The question addressed here is what biaxial strain in the (001) plane gives CaLi2GeO4 (I-42m) a mean nearest-neighbour distance of 1.9045 Å, to within 0.0005 Å. Each step is a calculation with PBE, carried out in CP2K. The available settings are limited to -1.5, -1, -0.5 and 0 %.

The first run, at 0 %, gives 1.9084 Å.

It is known that stretching a crystal usually moves its atoms apart. As the value at this point was too high, -1 % was chosen next and returned 1.9015 Å.

Drawing a straight line through the last two results puts the target near -0.57 %. At -0.5 %, the nearest setting available, the value is 1.9048 Å.

The setting -0.5 % gives 1.9048 Å, which is close enough to 1.9045 Å. This concludes the search, after three runs.

The following table sets out each of these runs in turn, from first to last.

```
strain (%)  mean nearest-neighbour distance (Å)
0                                        1.9084
-1                                       1.9015
-0.5                                     1.9048
```